The question was which of 11 point defects in crystals that contain bismuth had a substitution energy of -0.49 eV, within 0.06 eV. The substitution energy was calculated for one candidate at a time with PBE in GPAW. Before the search, the distance to the site's neighbours of every candidate was available from earlier work, and these values were tabulated as follows.

| candidate | crystal structure | defect | mean distance to neighbours (Å) |
|---|---|---|---|
| CuBiTeO | P4/nmm | F-doped, cell of 32 atoms | 2.526 |
| Ga4BiSb3 | P-4m2 | Zn-doped, cell of 32 atoms | 2.701 |
| GeBi2Te4 | – | S-doped, sheet, cell of 28 atoms | 2.764 |
| Bi3SbTe6 | – | As-doped, sheet, cell of 20 atoms | 3.116 |
| La4Bi3 | I-43d | Y-doped, cell of 28 atoms | 3.506 |
| PdBi | NiAs type | Pb-doped, cell of 32 atoms | 2.886 |
| NaBiH6 | R-3 | Sn-doped, cell of 32 atoms | 1.859 |
| BiSeI | Pnma | Sb-doped, cell of 24 atoms | 2.948 |
| La2Bi | I4/mmm | Ta-doped, cell of 30 atoms | 3.199 |
| Li6LaYBi4 | P2/m | Ge-doped, cell of 24 atoms | 3.011 |
| BiSbTe2Se | – | As-doped, sheet, cell of 20 atoms | 3.044 |

For point defects in crystals that contain bismuth, a larger distance to the site's neighbours had mostly coincided with a higher substitution energy in earlier results, so candidates were selected with this in mind.

First, Sb-doped BiSeI was calculated, with a result of 0.29 eV. To bring the value down, the search moved to a smaller distance to the site's neighbours: Zn-doped Ga4BiSb3, with 2.701 Å, gave 0.26 eV. The value exceeded the target, and F-doped CuBiTeO, whose distance to the site's neighbours of 2.526 Å was smaller, was calculated next. It gave -0.17 eV. Since the result was too high, the next candidate was chosen with a smaller distance to the site's neighbours. This was Sn-doped NaBiH6 (1.859 Å), which gave -0.49 eV. This was the crystal that had been sought, and the search ended there.